## Finding the biaxial strain in the (11-20) plane that gives ZnGeO3 (R-3) a target mean nearest-neighbour distance

You vary the biaxial strain in the (11-20) plane for ZnGeO3 (R-3) until its mean nearest-neighbour distance comes to 1.8847 Å within 0.0010 Å. The calculations run in UPET 0.3.1 with PET-MAD-S 1.6. Only the settings -2.25, -1.5, -0.75 and 0 % are available for runs.

Run one uses 0 % and returns 1.8952 Å. The current value is too high. From physics we know that stretching a crystal usually moves its atoms apart, so -1.5 % is the sensible next choice. It yields 1.8824 Å. With the target bracketed by -1.5 % and 0 %, you choose -0.75 % between them and obtain 1.8886 Å. No setting reaches the target of 1.8847 Å. The neighbouring settings -1.5 % and -0.75 % give results on either side of it, but neither lies within the tolerance. The closer one is -1.5 %, with 1.8824 Å. A straight line between the two results crosses the target at about -1.22 %.